Finding the biaxial strain in the (0001) plane that gives GaInAs2 (R3m) the wanted density

To find the biaxial strain in the (0001) plane that brings the density of GaInAs2 (R3m) to 5.153 g/cm³, within a tolerance of 0.020 g/cm³, a sequence of PBE+D3(BJ) calculations was run with GPAW. Only the settings 0, +1.5, +3 and +4.5 % are accessible to the calculations, which restricts the comparison to these points.

The opening run is made at 0 % and returns 5.388 g/cm³. The result so far was too high, and since stretching a crystal usually lowers its density, the next run used +3 %, which gave 5.162 g/cm³. The result is therefore close enough to the target, and the search concluded after two runs.